A density of 6.94 g/cm³, to within 0.20 g/cm³, is sought among 13 crystals that contain oxygen. One candidate at a time is calculated with PBE in VASP.

Each candidate is listed with its mean atomic mass, which is known beforehand.

| candidate | mean atomic mass (u) |
|---|---|
| Zn2BeO3 (P4mm) | 31 |
| Be3Se2O (P-4m2) | 33 |
| ZrO2 (Pca2_1) | 41 |
| TaNb2O5 (P4/mmm) | 56 |
| SnO2 (fluorite) | 50 |
| GaInO2 (P4/mmm) | 54 |
| Ho2O (C2/c) | 115 |
| Ti3PO6 (Fm-3m) | 27 |
| GaInO (R3m) | 67 |
| MgCd2SO2 (P4/mmm) | 52 |
| GaO5 (P-43m) | 25 |
| Sn2TeO2 (P6/mmm) | 79 |
| Ir8O15 (Pmm2) | 77 |

In earlier results for crystals that contain oxygen, the mean atomic mass and the density mostly rise together: a higher mean atomic mass is accompanied by a higher density. The choice of candidates follows this trend.

Starting with ZrO2, the result is 5.88 g/cm³. Since the result is too low, a higher mean atomic mass is required. The candidate GaInO2 (54 u) gives 6.95 g/cm³. The crystal looked for is thus identified, its result matching the target of 6.94 g/cm³.